**Finding the thickness of a film with (110) faces that gives GaAs (zinc blende) the right electron affinity**

To settle which thickness of a film with (110) faces yields an electron affinity of 3.92 eV for GaAs (zinc blende), within 0.03 eV, a series of PBE calculations was run in SIESTA 5.4.2. Runs are available at 4.1, 10.2, 16.3 and 22.4 Å and at no other settings.

The first run, at 4.1 Å, gives 3.49 eV. The search began at the edge of the range, where the result turned out too low. That narrowed the options to settings on one side only, and the following run, with 10.2 Å, gives 3.90 eV. This is within the tolerance of the target value, so no further runs are needed.